### Heat capacity at 300 K of TiC (rock salt) as a function of share of Ti replaced by Nb

The share of Ti replaced by Nb required for TiC (rock salt) to have a heat capacity at 300 K of 17.8 J/(K·mol of atoms), within a tolerance of 0.1 J/(K·mol of atoms), is found through a series of PET-OMAD-S calculations in UPET. Calculations are available only at the settings 0, 25, 50, 75 and 100 %.

The first run, at 100 %, gives 19.2 J/(K·mol of atoms). The value from the first run, made at the end of the available range, is too high. The search accordingly moves to the settings that remain on one side, beginning with 75 %, which gives 18.7 J/(K·mol of atoms). Following a straight line through the two latest results leads to about 30 %. The nearest setting, 25 %, produces 17.9 J/(K·mol of atoms). This satisfies the tolerance, which concludes the search.